At what uniaxial strain along z does the shortest interatomic distance of Lu (hcp) reach 3.327 Å, within 0.004 Å? To be settled by PBEsol calculations in the unnamed plane-wave code. Only -2.5, -2, -1.5, -0.5, 0, +0.5, +1, +1.5, +2.5 and +3 % can be run, and nothing else is available.

Run 1, at 0 %, gives 3.340 Å. The result is too high, and stretching a crystal usually moves its atoms apart. Moved to −2.5 % accordingly, which gives 3.286 Å. From a linear estimate the target lies at about −0.60 %. The run at −0.5 %, as near as is available, gives 3.329 Å. Inside the tolerance, so search finished. Total: three runs.